Target: an electron affinity of 3.099 eV, within 0.060 eV. Candidates: 11 films with (110) faces. Each is calculated in turn with r2SCAN in GPAW.

Below is the band gap for each candidate, as found in earlier calculations.

| candidate | crystal structure | film | band gap (eV) |
|---|---|---|---|
| ZrCoSb(110) | half-Heusler | 4.3 Å | 0.263 |
| TiRhAs(110) | – | 8 Å, As at the surface | 0.148 |
| Si2N2O(110) | Cmc2_1 | 14.2 Å | 4.373 |
| TaC(110) | zinc blende | 6.8 Å | 0.287 |
| GaP(110) | zinc blende | 11.7 Å | 1.461 |
| LiMgAs(110) | half-Heusler | 11.0 Å | 1.874 |
| SiGeO4(110) | C222_1 | 14.9 Å | 5.000 |
| Pb2SeS(110) | P4/mmm | 12.0 Å | 1.499 |
| SiGe(110) | zinc blende | 15.7 Å, H-capped | 1.105 |
| CdGeAs2(110) | I-42d | 8.4 Å | 0.811 |
| Na2Se(110) | antifluorite | 14.5 Å | 2.536 |

In earlier results for films with (110) faces, band gap and electron affinity mostly move in opposite directions. A candidate with a larger band gap is therefore expected to have a smaller electron affinity. TiRhAs(110) comes first. Its electron affinity is 3.992 eV. Too high. Next comes Na2Se(110), with a larger band gap of 2.536 eV. Result: 2.261 eV. By a straight line through the two latest results, the target lies near a band gap of 1.380 eV. GaP(110), at 1.461 eV, is nearest and gives 4.142 eV. A linear estimate from the last two results gives a band gap of about 2.057 eV. The closest remaining candidate is LiMgAs(110), with 1.874 eV. It gives 2.881 eV. A straight line through the last two results puts the target at a band gap of about 1.803 eV. Pb2SeS(110) comes nearest among those left, at 1.499 eV, and gives 3.104 eV. The result lies within the tolerance, so this is the crystal being sought.